Of 10 crystals of space group P4/mmm, the aim was to identify one with a Young's modulus of 117.0 GPa, to within 10.0 GPa. The Young's modulus was obtained with PBEsol in VASP 6.6.1, candidate by candidate.

Earlier calculations had provided the mean nearest-neighbour distance for every candidate. These values are given in the following table.

| candidate | mean nearest-neighbour distance (Å) |
|---|---|
| Al4Co2NiPt | 2.48 |
| Mg4SiGe | 2.74 |
| HfCo2Si | 2.46 |
| TiPd | 2.75 |
| PtRu | 2.70 |
| BaPbTe2 | 3.36 |
| Ta2PtW | 2.78 |
| WSiGe | 2.63 |
| Lu3InN4 | 2.32 |
| ZrMoCN | 2.21 |

Earlier results for crystals of space group P4/mmm showed that those with a larger mean nearest-neighbour distance mostly had a lower Young's modulus, and this guided the choice of candidates.

1. The first candidate was Lu3InN4, whose Young's modulus came out as 329.5 GPa.
2. As the result lay above the target, Ta2PtW was taken next for its larger mean nearest-neighbour distance of 2.78 Å, and it gave 233.4 GPa.
3. A straight line through the last two results placed the target at a mean nearest-neighbour distance of about 3.34 Å. Of the remaining candidates, BaPbTe2 came nearest, with 3.36 Å, and gave 46.4 GPa.

The search ended without a match. Based on the results and the rule that guided the search, the wanted crystal should have had a mean nearest-neighbour distance between 2.78 Å and 3.36 Å, but none of the untried candidates fell in that range. The closest result was that of BaPbTe2, at 46.4 GPa.